The task is to find, among 12 crystals of three elements, a crystal with a mean nearest-neighbour distance of 2.78 Å, to within 0.03 Å. Each candidate is calculated separately with r2SCAN in the unnamed plane-wave code.

The mean atomic mass of every candidate is known beforehand and is shown below.

| candidate | mean atomic mass (u) |
|---|---|
| Al2NiCu5 (Pn-3m) | 53.8 |
| Ti3Co4Cu (R-3m) | 55.4 |
| CsMgBr3 (P6_3/mmc) | 79.4 |
| GaInN2 (P3m1) | 53.1 |
| NaLuSe2 (R-3m) | 89.0 |
| CoCuSn4 (P4/mmm) | 99.6 |
| Ta2RuW (P4/mmm) | 161.7 |
| Cr2FeS4 (spinel) | 41.2 |
| W3Mo5N8 (C2/m) | 71.5 |
| Ta2CN (P4/mmm) | 97.0 |
| SiC3N4 (Pm) | 15.0 |
| CoRuSi4 (P4/mmm) | 45.4 |

A trend from earlier results guides the choice. Among crystals of three elements, those whose mean atomic mass is higher mostly have a mean nearest-neighbour distance that is larger. First in line is W3Mo5N8. The calculated mean nearest-neighbour distance is 2.16 Å. We are below the target, so the next crystal should have a higher mean atomic mass. CoCuSn4 fits, with 99.6 u, and gives 2.70 Å. The result falls short of the target. So we look for a higher mean atomic mass and take Ta2RuW, with 161.7 u. Its result is 2.76 Å. The result lies within the tolerance, so we have found the crystal we wanted after three runs.